**Candidate selection for a required change in volume per atom among point defects in crystals that contain oxygen**

This memo sets out a search among 11 point defects in crystals that contain oxygen for a change in volume per atom of -1.0 % within 0.2 %, calculating one candidate at a time with PBEsol in the unnamed code.

Earlier calculations give the following values of distance to the site's neighbours for the candidates.

\begin{tabular}{lrrr}
\hline
candidate & crystal structure & defect & mean distance to neighbours (Å) \\
\hline
InGaZnO4 & R3m & Mn-doped, cell of 28 atoms & 2.0282 \\
Mg2SiO4 & P-3m1 & 12.5\% In & 2.0363 \\
TiO2 & P6\_422 & 5.56\% F & 1.9345 \\
LaYTa2O8 & C2 & Mo-doped, cell of 48 atoms & 1.8724 \\
ScAlO3 & R3c & 12.5\% Pb & 2.2661 \\
SrCaAu4O8 & I-4 & 6.25\% Cl & 2.3239 \\
Nb4O5 & P4\_2/nmc & Se-doped, cell of 36 atoms & 2.4141 \\
Ca2SnO4 & Pbam & Si-doped, cell of 28 atoms & 1.8843 \\
RuO2 & Pa-3 & Cl-doped, cell of 24 atoms & 2.1507 \\
HfO2 & P2\_1/c & Mo-doped, cell of 24 atoms & 2.0993 \\
ZrHfTi2O8 & Cmm2 & Bi-doped, cell of 48 atoms & 2.1910 \\
\hline
\end{tabular}

Past results for point defects in crystals that contain oxygen suggest that a larger distance to the site's neighbours mostly means a larger change in volume per atom, and this is used to guide the search. The first calculation, for Si-doped Ca2SnO4, yields -3.8 %. This is below the target, so a crystal with a larger distance to the site's neighbours was chosen next: Mo-doped HfO2, whose distance to the site's neighbours is 2.0993 Å. It gives -1.0 %. This crystal fits the target, and the search stops here.